**Finding the biaxial strain in the (001) plane at which Au (fcc) reaches a given mean nearest-neighbour distance**

We seek the biaxial strain in the (001) plane at which Au (fcc) has a mean nearest-neighbour distance of 2.8600 Å, to within 0.0030 Å. The mean nearest-neighbour distance is calculated with PBEsol using CP2K. Consider only -2.25, -1.5, -0.75 and 0 %, since runs at any other setting are not possible here.

At -2.25 %, the calculation yields 2.8188 Å. With the value too low, the next setting is chosen on the side indicated by the fact that stretching a crystal usually moves its atoms apart. This is -1.5 %, and the result is 2.8404 Å. From the last two runs, a linear estimate gives -0.82 %. The run at the nearest setting, -0.75 %, yields 2.8620 Å. This meets the target of 2.8600 Å within the tolerance. The search ends after three runs.